### Finding the biaxial strain in the (100) plane at which NiAu (C2/m) reaches a target mean nearest-neighbour distance

Which biaxial strain in the (100) plane gives NiAu (C2/m) a mean nearest-neighbour distance of 2.5305 Å? We accept results within 0.0020 Å. The calculations use VASP with PBEsol. The choice is limited to -3, -2, -1 and 0 %. A run at a setting in between is not possible.

We start at 0 %. The result is 2.5356 Å. From physics we know that stretching a crystal usually moves its atoms apart. The current value is too high, so we move to -2 %. The result is 2.5123 Å. The target lies between the results at -2 % and 0 %. So we try -1 %, which lies between them. It gives 2.5243 Å. So none of the available settings works. The results for the neighbours -1 % and 0 % enclose 2.5305 Å, yet both lie outside the tolerance. The nearer one is 0 %, with 2.5356 Å. A straight line through both results reaches 2.5305 Å near -0.5 %.